# Matching a required maximum gap near the Fermi level within point defects in crystals that contain cadmium

The aim is to find which of 11 point defects in crystals that contain cadmium has a maximum gap near the Fermi level of 1.5 eV, to within 0.1 eV. The maximum gap near the Fermi level is calculated for one candidate at a time with PBE in Quantum ESPRESSO.

Previously calculated values of the distance to the site's neighbours are as follows for each candidate.

| candidate | crystal structure | defect | mean distance to neighbours (Å) |
|---|---|---|---|
| CdPtF6 | R-3 | Ga-doped, cell of 32 atoms | 1.98 |
| ZnCdSeS | R3m | 14.3% P | 2.39 |
| Zn3CdO4 | R3m | Li-doped, cell of 32 atoms | 2.02 |
| Zn2CdO3 | P3m1 | Ga-doped, cell of 24 atoms | 1.90 |
| MgCdTe2 | P3m1 | Br-doped, cell of 36 atoms | 3.07 |
| Zn2CdSeS2 | Cm | 25% P | 2.44 |
| Mn3Cd2O8 | P6_3mc | F-doped, cell of 26 atoms | 2.14 |
| ZrCd2O4 | spinel | Cl-doped, cell of 28 atoms | 2.72 |
| Cd2SeS | P-4m2 | Br-doped, cell of 32 atoms | 2.93 |
| MgCd3S4 | P-43m | Se-doped, cell of 32 atoms | 2.64 |
| Zn3Cd2SeS4 | R3m | Br-doped, cell of 30 atoms | 2.75 |

The choice is guided by earlier results for point defects in crystals that contain cadmium: in these, the maximum gap near the Fermi level is mostly larger where the distance to the site's neighbours is larger.

The search starts with Cl-doped ZrCd2O4, which gives 1.7 eV. Since this lies above the target, the next candidate is Se-doped MgCd3S4, with a smaller distance to the site's neighbours of 2.64 Å. It gives 1.5 eV. This is the crystal being sought, so the search ends here.